**How to find the strain along [0001] under uniaxial stress that gives Cd4Hg2Se5S (P3m1) a wanted transverse strain**

At which strain along [0001] under uniaxial stress does the transverse strain of Cd4Hg2Se5S (P3m1) reach 0.333 %, within 0.030 %? We answer this with calculations using r2SCAN in VASP. Runs are available at -1, -0.5, +0.5 and +1 % and at no other settings.

The first run, at -0.5 %, gives 0.159 %. It helps to recall that a crystal that is stretched in one direction usually shrinks across it. With the value too low, this points us toward -1 %, which gives 0.322 %. This lies within the tolerance, so we are done.